# Uniaxial strain along x required for a target shortest interatomic distance in ZnS (wurtzite)

The aim is to find the uniaxial strain along x at which the shortest interatomic distance of ZnS (wurtzite) reaches 2.373 Å, within 0.002 Å. This is determined from PBE calculations in the unnamed code. No runs can be made at settings other than -0.94, 0, +2.68 and +4.01 %.

Starting at 0 %, the result is 2.357 Å. The next run uses +4.01 % and gives 2.378 Å. It was chosen because the value so far is too low and stretching a crystal usually moves its atoms apart.

Fitting a straight line to the last two results puts the target near +3.06 %. The run is made at +2.68 %, the nearest available setting, giving 2.372 Å. This meets the target within the tolerance. The search ends after three runs.